The aim was a maximum zone-centre phonon frequency without LO shift of 586.3 cm⁻¹ for VClO (Pmmn), within 3.0 cm⁻¹, by adjusting the biaxial strain in the (001) plane. All runs were r2SCAN+D3(BJ) calculations in the unnamed code. The calculations can only be run at 0, +0.75, +1.5 and +2.25 %.

I started at +1.5 %, which gave 549.7 cm⁻¹.

Too low, then, though from one point there's no telling which way to go. I therefore did a second run at +0.75 %, which came out at 568.6 cm⁻¹.

Drawing a straight line through the last two results gives about +0.05 % for the target. The closest setting I could use was 0 %, and there the result was 588.0 cm⁻¹.

That falls within the tolerance, so no further runs were needed.